The question is at which strain along [100] under uniaxial stress the transverse strain of Ga3Co (P4_2/mnm) reaches 0.6 %, within 0.1 %. This is answered by calculations with PBE in GPAW 26.7.0. The available settings are limited to -2, -1, +1 and +2 %.

At +2 %, a value of −0.5 % is obtained. The value so far is too low. Since a crystal that is stretched in one direction usually shrinks across it, the next run uses −1 %, which gives 0.3 %. From a straight line through the two most recent results, the target should be met near −2.1 %. The run was made at −2 %, the nearest possible setting, giving 0.6 %. That lies within the tolerance, and no further runs were needed.